**Selecting a crystal by band gap from crystals of space group I-4**

Which of 12 crystals of space group I-4 has a band gap of 0.4 eV, within 0.1 eV? We calculate the band gap for one candidate at a time with vdW-DF3-opt1 in Quantum ESPRESSO. Earlier calculations provide the following values of the volume per atom for the candidates.

```
candidate	volume per atom (Å³)
LiAgB2O4	8.5
ZnInCdCuS4	21.4
LiAgB2Se4	18.1
Ag2AsPN4	11.8
LiCdAgSiSe4	24.3
LiAgB2Te4	23.3
Cu2ZnSnSe4	22.9
MgAg2GeSe4	25.2
LiAgB2S4	15.3
CdCuAgSiSe4	23.6
Be2SiSnP4	18.1
Ga4SiGeSe2	23.3
```

For crystals of space group I-4, earlier results indicate that the volume per atom and the band gap mostly move in opposite directions. The search therefore picks candidates by their volume per atom. The first candidate is LiAgB2Se4, with a band gap of 1.9 eV. Too high, so we turn to MgAg2GeSe4, whose volume per atom of 25.2 Å³ is larger. It gives 0.4 eV. MgAg2GeSe4 meets the target with 0.4 eV, after two runs.